We determine at what biaxial strain in the (11-20) plane the onset of strong absorption of ZnGeO3 (R-3) comes to 4.82 eV within a tolerance of 0.01 eV. The calculations are carried out with r2SCAN in VASP. Runs are available at -2.25, -1.5, -0.75 and 0 % and at no other setting.

The first run, at -2.25 %, gives 4.89 eV. The extreme setting used in the first run produced a value that was too high, which leaves only one side of the range open. The run with -1.5 % follows and gives 4.82 eV. This lies within the tolerance around the target of 4.82 eV, so the search ends here after two runs.